### Required pressure for a target volume per atom in SrWO4 (I4_1/a)

Task: find the pressure at which the volume per atom of SrWO4 (I4_1/a) reaches 13.516 Å³, within 0.060 Å³. Calculations use PBEsol in VASP 6.6.1. Results can be obtained only for 0, 2, 4, 6 and 8 GPa.

Run 1 at 0 GPa gives 14.488 Å³. Current result: too high. From physics, pressure lowers the volume per atom. So the search moves to 2 GPa. Result: 14.110 Å³. A linear estimate puts the target near 5.1 GPa. The run at 6 GPa, the nearest available, gives 13.485 Å³. This is within the tolerance. The search ends after three runs.